Task: find the biaxial strain in the (001) plane that gave Cd6Te3SeS2 (Cm) a density of 5.83 g/cm³, to within 0.01 g/cm³. The calculations were done with LDA in VASP 6.6.1. Runs could be carried out only at -2, -1, 0, +1 and +2 %, so the search was restricted to these settings.

Starting at +1 %, we found 5.71 g/cm³. At this stage the value was too low. It is known that stretching a crystal usually lowers its density. The search therefore continued with 0 %, and the result was 5.76 g/cm³. From the last two runs, a linear estimate put the target at about −1.4 %. The nearest setting we could use was −1 %. It gave 5.80 g/cm³. Treating the last two results as lying on a straight line gave an estimate of about −1.8 %, so the next run was made at −2 %, yielding 5.85 g/cm³. We found that the target of 5.83 g/cm³ fell between the results for −2 % and −1 %, which were adjacent settings. Neither was within the tolerance. The best available setting was therefore −2 %, with 5.85 g/cm³, and a straight line between the two results suggested about −1.6 %.